Which of 12 crystals that contain zinc has a Debye temperature of 214 K, within 10 K? The Debye temperature is calculated with SevenNet-l3i5 in SevenNet, one candidate at a time.

Values of volume per atom, known from earlier calculations, are as follows for each candidate.

| candidate | structure | volume per atom (Å³) |
|---|---|---|
| HfZnF6 | Fm-3m | 16.7 |
| Mg4ZnCd2O7 | Cm | 11.0 |
| Zn2Si2GeO8 | C2/m | 11.5 |
| MgZn3Se2S2 | R3m | 22.6 |
| ZnCd2HgS4 | Amm2 | 24.8 |
| Ba3ZnP2O | P4/mmm | 31.2 |
| ZnHgAsBr | P3m1 | 28.9 |
| MgZnSi2GeO8 | Cm | 11.1 |
| Zn4Te3S | Pmm2 | 27.1 |
| Zn2SiGeP4 | I-4 | 20.0 |
| ZnCd5Se5S | Pm | 28.1 |
| Mg3ZnSe4 | P4/mmm | 20.6 |

For crystals that contain zinc, earlier results suggest that a larger volume per atom usually comes with a lower Debye temperature, so the choice follows that trend.

The calculation for Mg4ZnCd2O7, the first candidate, gives a Debye temperature of 528 K. Since the value exceeds the target, we turn to a crystal with a larger volume per atom, Zn4Te3S (27.1 Å³). Its result is 219 K. Since this value is within the tolerance of the target, the crystal is the one sought, found after two runs.